This search fixes the biaxial strain in the (010) plane for which ZrTiPt2Si4 (Pm) reaches a density of 8.757 g/cm³, give or take 0.010 g/cm³. Calculations: PBE, Quantum ESPRESSO 7.5. The only settings we can calculate are -1.5, -0.75, 0, +0.75 and +1.5 %.

Starting point 0 %. Result: 8.702 g/cm³. So far the value is too low, and stretching a crystal usually lowers its density. This points to -0.75 % as the next setting. It gives 8.760 g/cm³. The result falls within the tolerance, and the search ends. An interpolation between the runs puts an exact 8.757 g/cm³ near -0.711 %.